I want to find which of 13 crystals that contain niobium has a formation energy of -2.0112 eV/atom, within 0.1000 eV/atom. I calculate the formation energy for one candidate at a time with PBEsol in VASP.

I collected the mean nearest-neighbour distance of the candidates from earlier calculations:

```
candidate           mean nearest-neighbour distance (Å)
Nb2Ru (I4/mmm)                                    2.740
TaNbAs2 (Pm)                                      2.514
NbSF2 (P4/mmm)                                    2.104
NbO2 (I4/mmm)                                     1.940
TiNbCN (Cm)                                       2.140
TaNb3B4 (Pm-3m)                                   2.286
HfTa6NbC4 (Cm)                                    2.182
NbSnC2 (P-3m1)                                    2.104
Ta3Nb3As5P (Cm)                                   2.572
MgNb2O6 (P4_2/mnm)                                1.986
TaNb7N8 (Fmm2)                                    2.210
ZrNb2SnO8 (I-42m)                                 2.066
Ti2NbSi2Ge (P2/m)                                 2.566
```

From what I have seen before for crystals that contain niobium, the mean nearest-neighbour distance and the formation energy tend to rise together. I pick candidates on that basis.

I started with TaNbAs2 and got -0.0451 eV/atom. That is too high, so next is a crystal with a smaller mean nearest-neighbour distance: ZrNb2SnO8, at 2.066 Å. It gives -2.5497 eV/atom. The last two results point, along a straight line, to a mean nearest-neighbour distance near 2.162 Å. I ran HfTa6NbC4, whose mean nearest-neighbour distance is 2.182 Å, and got -0.6445 eV/atom. The result is above the target, so I picked NbSF2, with a smaller mean nearest-neighbour distance of 2.104 Å. Result: -2.0617 eV/atom. Close enough to -2.0112 eV/atom. This is the one.